# Matching a chosen mean nearest-neighbour distance within crystals of space group Immm

We are looking for a crystal with a mean nearest-neighbour distance of 2.0965 Å, give or take 0.0400 Å, among 15 crystals of space group Immm. Each candidate is calculated in turn with PBEsol, using VASP.

Below, for each candidate, is its mean atomic mass, which is known beforehand.

| candidate | mean atomic mass (u) |
|---|---|
| Ti2WN3 | 53.60 |
| HfSiSn2O8 | 47.67 |
| K2PtS2 | 67.48 |
| Sr3Al2Sn2 | 79.18 |
| Ca2CuO3 | 31.95 |
| Ti2TaC3 | 52.12 |
| Ni3Ru2Si10 | 43.94 |
| Hf2TiO6 | 55.65 |
| Sc3CoC4 | 30.23 |
| Hf3CN2 | 95.92 |
| HfTi3O8 | 37.51 |
| Sn3SeS2 | 83.20 |
| Y3SbP2 | 75.07 |
| BaY2PdO5 | 55.73 |
| Co4Rh | 67.73 |

Earlier results for crystals of space group Immm show that those with a higher mean atomic mass mostly have a larger mean nearest-neighbour distance, which guides the choice here.

Starting with HfSiSn2O8: 1.9100 Å. As the result is below the target, the next candidate should have a higher mean atomic mass. Hf2TiO6, at 55.65 u, comes out at 2.1115 Å. That is the one. Two runs in all.